Finding the biaxial strain in the (001) plane at which CsCaF3 (cubic perovskite) reaches a wanted volume per atom

At which biaxial strain in the (001) plane does the volume per atom of CsCaF3 (cubic perovskite) reach 19.83 Å³, within 0.04 Å³? We answer this with PBE calculations in VASP. Runs can be performed at 0, +1, +2 and +3 %, but not at any intermediate setting.

Our first run is at 0 % and gives 19.26 Å³. The result so far is too low. Since stretching a crystal usually gives it more volume, we move to +2 %, which gives 19.84 Å³.

This matches the target of 19.83 Å³ within the tolerance, so the search ends. An interpolation between runs places exactly 19.83 Å³ near +1.97 %.